This search covers 16 crystals that contain germanium. The target is a minimum direct gap of 4.879 eV, within 0.200 eV. PBEsol0 calculations in VASP are run for one candidate at a time. Structural relaxation was done separately, using PBE.

The following table gives the mean atomic mass of all candidates. These values were available before the search.

| candidate | structure | mean atomic mass (u) |
|---|---|---|
| SiGeO4 | P2 | 27.5 |
| ZrGeO4 | Cmmm | 38.0 |
| Li8TiGeO8 | Amm2 | 16.9 |
| Hf2GeN4 | Pm | 69.4 |
| GeSn2N4 | Pm | 52.3 |
| Mg2TiGeO6 | R3 | 26.5 |
| Li8SiGeO8 | Amm2 | 15.8 |
| Si2GeO6 | C2 | 25.0 |
| CsGeBr3 | cubic perovskite | 89.1 |
| HfTi2GeO8 | P2/m | 39.6 |
| Zr2GeO6 | C2 | 39.0 |
| GeSn4Te4S | R3m | 109.0 |
| HfGeSn2O8 | P2/m | 51.4 |
| Si2GeN4 | Pm | 26.4 |
| Ge2SnO6 | C222 | 40.0 |
| TiGeO4 | Cmmm | 30.7 |

Earlier results indicate a rule for crystals that contain germanium. Those with a higher mean atomic mass mostly show a smaller minimum direct gap. The search relies on this rule.

1. The first candidate is GeSn4Te4S. Its minimum direct gap comes out as 0.924 eV.
2. This is too low. A crystal with a lower mean atomic mass is next: HfGeSn2O8, with 51.4 u. It gives 3.609 eV.
3. A straight line through the last two results puts the target at a mean atomic mass of about 24.2 u. Of the crystals left, Si2GeO6 comes nearest with 25.0 u, and it gives 7.375 eV.
4. From a linear estimate through the last two points, the target lies at a mean atomic mass of about 42.5 u. Ge2SnO6, at 40.0 u, comes closest and returns 4.957 eV.

This crystal fulfils the target of 4.879 eV. The search is complete.